**Finding the biaxial strain in the (11-20) plane that gives KNbO3 (R3m) the wanted density**

Here we search for the biaxial strain in the (11-20) plane that gives KNbO3 (R3m) a density of 4.69 g/cm³, within 0.01 g/cm³. Each run is a calculation with AM05 in SIESTA 5.4.2. The available settings are -2, -1, 0, +1 and +2 %, and runs can only be done at these values.

The first run, at 0 %, gives 4.64 g/cm³. So far the value is too low. Here some physics helps: stretching a crystal usually lowers its density. Following that, we try -2 % and get 4.75 g/cm³. A linear estimate based on the last two runs points to about -0.9 %. At -1 %, the nearest available setting, the result is 4.69 g/cm³. Good, that lies within the tolerance of the target value. The search ends here.